Which of 13 crystals that contain palladium has a maximum atomic spin moment of 2.665 μB, within 0.100 μB? The maximum atomic spin moment is calculated for one candidate at a time with PBEsol in the unnamed code.

Earlier calculations give the mean nearest-neighbour distance of each candidate. They are listed below.

```
candidate       structure  mean nearest-neighbour distance (Å)
Fe5Co4Pd           P4/mmm                                 2.44
Fe3CoAuPd            Amm2                                 2.53
Fe3NiPdPt            Amm2                                 2.56
Co2Pd4Si3            Amm2                                 2.34
MnFe2Ni5Pd4          Pmm2                                 2.56
MnPdSb       half-Heusler                                 2.65
Pd2IrRuGe2         P4/nmm                                 2.43
CoPd2IrGe2         P4/nmm                                 2.40
CrPdPt3                Cm                                 2.69
CrCo2Pd3O6           C2/m                                 1.92
CePd2Si2           I4/mmm                                 2.55
FePd4Pt3           I4/mmm                                 2.73
FePd3          Cu3Au type                                 2.71
```

Earlier data on crystals that contain palladium link the mean nearest-neighbour distance to the maximum atomic spin moment. A larger mean nearest-neighbour distance there mostly means a larger maximum atomic spin moment. This directs the search. Starting with CePd2Si2 gives 0.268 μB. The result is below the target. The next candidate should have a larger mean nearest-neighbour distance. FePd4Pt3, at 2.73 Å, gives 3.355 μB. By a straight line through the last two results, the target lies at a mean nearest-neighbour distance of about 2.69 Å. Among those not yet calculated, CrPdPt3 is closest, with 2.69 Å. Its result is 1.709 μB. Below the target. The search turns to FePd3, whose mean nearest-neighbour distance is 2.71 Å, a larger value. Its result is 3.298 μB. Search closed without a match after four runs. The results so far and the search rule put the wanted mean nearest-neighbour distance between 2.69 Å and 2.71 Å. No untried candidate has a mean nearest-neighbour distance in that interval. The closest result was that of FePd3, at 3.298 μB.